### Finding the pressure that gives Si3Ge7 (R3m) a chosen lattice parameter c

We want to find the pressure at which Si3Ge7 (R3m) has a lattice parameter c of 48.102 Å, give or take 0.040 Å. To get there we run Tersoff calculations in LAMMPS. The list of possible settings is short: 0, 0.5, 1 and 2 GPa. Nothing outside that list can be run.

Starting at 2 GPa, we get 48.024 Å. The value so far is too low. We know that pressure usually shortens the lattice parameters, so the next setting should be on the side this points to. That is 1 GPa, and it gives 48.206 Å. There is no setting left to try. Between 1 GPa and 2 GPa, which are neighbours, the result passes 48.102 Å, but both runs fall outside the tolerance. We report 2 GPa as the closest, with 48.024 Å, and note that a straight line between the two results gives about 1.57 GPa.